For ScF3 (ReO3 type), where does the minimum direct gap hit 6.716 eV, to within 0.010 eV, as we vary the strain along [110] under uniaxial stress? We find out with PBEsol in Quantum ESPRESSO 7.5. What we have to work with is a fixed set of settings, namely -3, -2, -1 and 0 %.

Our opening run at 0 % yields 6.793 eV. The first run lay at the limit of the available settings, and its value is too high. Of the settings left, -1 % is taken next. The result is 6.773 eV.

The linear estimate from the last two runs is about -3.8 %. We take -3 %, as close as we can get, which gives 6.688 eV. Following a straight line through the last two results lands us near -2.3 %. Running at the closest setting, -2 %, we get 6.736 eV. Here the search ends without a setting that works. The target of 6.716 eV lies between the results for -3 % and -2 %, which are neighbours among the available settings, but neither result is within the tolerance. The closer of the two is -2 %, with 6.736 eV, and a straight line between the two results would reach the target at about -2.4 %.